Which of 14 crystals that contain rubidium has a Young's modulus of 30 GPa, to within 3 GPa? The Young's modulus is obtained candidate by candidate from MACE-MPA-0 calculations in MACE 0.3.16. Each candidate's volume per atom has been determined in earlier calculations. The values are as follows.

```
candidate           volume per atom (Å³)
Rb4CuIrC4 (P-3m1)                  26.13
RbLiBi2O6 (R3)                     14.94
RbKSn2O3 (R-3m)                    24.52
RbAlGeO4 (P6_3)                    16.72
RbYMg4As4 (P2/m)                   24.95
RbLaHf2O6 (P4/mmm)                 14.17
RbSn2Sb3O12 (R-3)                  17.41
RbCuAgBr4 (P4/nmm)                 36.01
Rb2Pd3Te4 (Fddd)                   31.96
RbMgBO3 (P6_3/mmc)                 12.05
RbTaCuN2 (P-4m2)                   18.01
Rb6IClO2 (P4/mmm)                  34.39
RbPb2AsBr2 (P-6m2)                 35.30
Rb6PbO5 (I4mm)                     22.46
```

The choice of candidates rests on a trend seen in earlier results for crystals that contain rubidium, where a larger volume per atom mostly comes with a lower Young's modulus. The search begins with RbLaHf2O6, whose Young's modulus comes out as 238 GPa. This is too high, so a crystal with a larger volume per atom is taken next: RbPb2AsBr2, whose volume per atom is 35.30 Å³. It gives 28 GPa. The result matches the target of 30 GPa within the tolerance, so this is the crystal that was looked for.